Among 12 crystals of space group Pmm2, the aim was to find one with an effective electron mass of 0.475 mₑ, within 0.010 mₑ. Each candidate was calculated separately with PBE in VASP. Earlier calculations had given the band gap for each candidate, as shown in the following table.

| candidate | band gap (eV) |
|---|---|
| CdHgPCl | 0.90 |
| MgCd2SnS4 | 1.19 |
| ZnBe2CdTeSe3 | 0.96 |
| LiAgGeO3 | 0.60 |
| RbLuTeSe | 1.65 |
| Y2Sc3Al2InN8 | 0.73 |
| ZnCd2TeSeS | 0.44 |
| Zn4PTe2Br | 0.81 |
| LaNbPb2O6 | 1.98 |
| SrHf2SnO6 | 3.19 |
| NaLiTa2O6 | 2.22 |
| HfSn3O8 | 1.42 |

The choice was guided by earlier results for crystals of space group Pmm2, in which a larger band gap was mostly found together with a larger effective electron mass.

First, RbLuTeSe was calculated, giving an effective electron mass of 0.403 mₑ. Because the result was too low, the search turned to a larger band gap. NaLiTa2O6, with a band gap of 2.22 eV, gave 0.478 mₑ. This crystal was therefore the one sought, found after two runs.